Among 8 sheets that contain sulfur, the aim is to find one with an effective electron mass of 0.346 mₑ, within 0.010 mₑ, calculating one candidate at a time with GLLB-SC in GPAW. The crystal structures had been relaxed beforehand with PBEsol. Earlier calculations give the band gap of each candidate, as listed below.

\begin{tabular}{lr}
\hline
candidate & band gap (eV) \\
\hline
ZrHfTiSnS8 & 1.603 \\
Hf2TiSnS8 & 1.526 \\
GeSnBi4S8 & 1.317 \\
Hf2SnS6 & 2.152 \\
Pb3SO6 & 4.741 \\
W2SeS3 & 2.502 \\
In8Te4Se3S & 2.002 \\
Bi2Sb2Te2SeS3 & 1.569 \\
\hline
\end{tabular}

For sheets that contain sulfur, earlier results indicate that a larger band gap usually comes with a larger effective electron mass. The search uses this as a guide.

First, GeSnBi4S8 is calculated, giving an effective electron mass of 0.184 mₑ. Too low a result points to a larger band gap, and W2SeS3, at 2.502 eV, is calculated next, yielding 0.351 mₑ. With this result inside the tolerance, the search among crystals ends after two runs.